Here is the question. Which of these 10 crystals of two elements has a minimum direct gap of 2.2 eV, within 0.2 eV? We calculate the minimum direct gap one candidate at a time, with PBE+D3 in GPAW. Before these calculations, the crystal structures had been relaxed. The method for that was PBEsol. For each candidate, the mean atomic mass is already known. Here it is:

| candidate | mean atomic mass (u) |
|---|---|
| BeO (P4_2/mnm) | 13 |
| MgSe (zinc blende) | 52 |
| SnO2 (I4_1/amd) | 50 |
| Ge3N4 (P31c) | 39 |
| BeS2 (Cccm) | 24 |
| Si3N4 (P6_3/m) | 20 |
| SiO2 (P4_12_12) | 20 |
| SnO2 (P6_222) | 50 |
| Lu2O3 (P-3m1) | 80 |
| SiO2 (P2_13) | 20 |

We can lean on earlier results for crystals of two elements. In those, the minimum direct gap is mostly smaller where the mean atomic mass is higher. So we pick candidates with that in mind.

1. We start with SnO2 (I4_1/amd). The result is 1.7 eV.
2. That is too low. So we want a crystal whose mean atomic mass is lower. We take Ge3N4, with a mean atomic mass of 39 u. It gives 2.3 eV.

That is close enough to the target. This crystal is the one, and it took two runs to find.